### Effect of biaxial strain in its plane on the mean nearest-neighbour distance of WMo2S6 (single layer), with a target value in view

At which biaxial strain in its plane does the mean nearest-neighbour distance of WMo2S6 (single layer) reach 2.408 Å, within 0.001 Å? I answer this with PET-OMAD-S calculations in UPET. Runs are available at 0, +1.2, +2.4 and +3.6 % and at no other settings.

I start at 0 % and obtain 2.392 Å. The value so far is too low. Since stretching a crystal usually moves its atoms apart, I moved to +2.4 %, which gives 2.408 Å. That is within the tolerance, so the search ends here.